### The mean nearest-neighbour distance of In2AsP (R3m) as a function of strain along [0001] under uniaxial stress

The aim here is to find the strain along [0001] under uniaxial stress that gives In2AsP (R3m) a mean nearest-neighbour distance of 2.599 Å, within 0.001 Å. I ran the calculations with PBE in GPAW. The available settings are -1, -0.5, 0, +0.5 and +1 %. No runs are possible between or beyond these values.

The first run, at 0 %, gave 2.602 Å. At this point the result was too high. It is known that stretching a crystal usually moves its atoms apart, and that told me which side to search on. The next setting was -1 %, with a result of 2.595 Å. A straight line through the last two runs reaches the target at about -0.43 %. The nearest setting available is -0.5 %, and it gave 2.599 Å. Since this lies within the tolerance, no further runs were needed. The search took three runs in total.